Wanted is the pressure at which the lattice parameter c of Ir (hcp) comes to 4.378 Å, give or take 0.003 Å. The answer comes from calculations with PBEsol in ABINIT 10.8.3. The available settings are limited to 0, 5, 10, 15 and 20 GPa.

A first calculation at 0 GPa yields 4.410 Å. So far the value is too high. It is known that pressure usually shortens the lattice parameters. This points to 5 GPa as the next setting. The result is 4.392 Å.

By a straight line through the last two results, the target lies at about 8.9 GPa. The nearest setting available is 10 GPa. There the result is 4.376 Å. The result is close enough to the target. No further runs are needed.